# Searching films that contain fluorine for a target electron affinity

Among 14 films that contain fluorine, I want one whose electron affinity is 5.95 eV, within 0.20 eV. I run PBE in GPAW 26.7.0, one candidate after another.

The mean nearest-neighbour distance of every candidate is already known from earlier calculations. I list them here.

| candidate | crystal structure | film | mean nearest-neighbour distance (Å) |
|---|---|---|---|
| CaF2(010) | Pnma | 7.3 Å | 2.27 |
| Si3F(111) | – | 10 Å, H-capped, F at the surface | 2.00 |
| CdF2(111) | fluorite | 15.9 Å | 2.37 |
| Cs2IF(11-20) | R-3m | 4.8 Å | 3.06 |
| BaF2(111) | fluorite | 7.2 Å | 2.65 |
| CoNiF4(010) | Cmmm | 13.3 Å | 2.01 |
| BaSrF4(100) | Pmn2_1 | 6.0 Å | 2.44 |
| PtF4(110) | Fdd2 | 6.8 Å | 1.92 |
| Al4As3F3(010) | Cm | 5.9 Å | 2.07 |
| BaGeF6(11-20) | R-3m | 3.7 Å | 1.95 |
| NaYF4(11-20) | R-3m | 7.9 Å | 2.19 |
| YTeF(100) | P4/nmm | 8.1 Å | 2.55 |
| LuF3(0001) | P-3c1 | 3.4 Å | 2.26 |
| Ge4F(0001) | – | 13 Å, H-capped, F at the surface | 2.20 |

Previous results for films that contain fluorine link mean nearest-neighbour distance and electron affinity. Those with a larger mean nearest-neighbour distance mostly have a smaller electron affinity, and I choose on that basis.

1. Starting with YTeF(100): 3.58 eV.
2. That is below the target. Next is LuF3(0001), with a smaller mean nearest-neighbour distance of 2.26 Å. Result: 2.66 eV.
3. The result for LuF3(0001) moved away from the target, against the rule of thumb. So the mean nearest-neighbour distance is not all that counts. I continue. With the result too low, a smaller mean nearest-neighbour distance was called for, and PtF4(110) (1.92 Å) came next, giving 8.25 eV.
4. The last two results, joined by a straight line, point to a mean nearest-neighbour distance of about 2.06 Å. I pick Al4As3F3(010), at 2.07 Å, and get 4.38 eV.
5. A linear estimate gives a mean nearest-neighbour distance of about 2.01 Å. Among the remaining candidates, CoNiF4(010) is closest with 2.01 Å. It gives 5.91 eV.

That matches 5.95 eV, so the search ends here.